**Searching crystals of four elements for a target mean nearest-neighbour distance**

We search 15 crystals of four elements for one with a mean nearest-neighbour distance of 2.13 Å, within 0.03 Å, computing candidates one by one with PBE+D3(BJ) in VASP.

For guidance, the known mean atomic mass of every candidate is listed here.

```
candidate    structure  mean atomic mass (u)
HfTiBr5Cl3          P1                    73
AlGa4In3Se8       P3m1                    80
Al3InAs2P2          C2                    51
In2Sb2Te5S          P1                   114
NbWTe2S2           R3m                    99
MgZnSnO4        Pmc2_1                    39
ZrMoPI            Pmm2                    86
Re2Sn2SeS7        P3m1                    76
Zr2Hf2Se3S5         Cm                    78
ZrSnN2Cl2         Pmm2                    51
LiAlNCl            R3m                    21
Y2BBr2N             Cm                    60
ScBi2SbTe6         R3m                   135
Zn6P3BrCl2        P31m                    53
TaMoSn2S8         Pmm2                    64
```

Earlier results for crystals of four elements show that those with a higher mean atomic mass mostly have a larger mean nearest-neighbour distance. This guides the choice of candidates. For Zn6P3BrCl2, the first candidate, the result is 2.35 Å. With the result too high, we turn to LiAlNCl, which has a lower mean atomic mass (21 u). Result: 2.13 Å. The search is therefore over: this crystal meets 2.13 Å.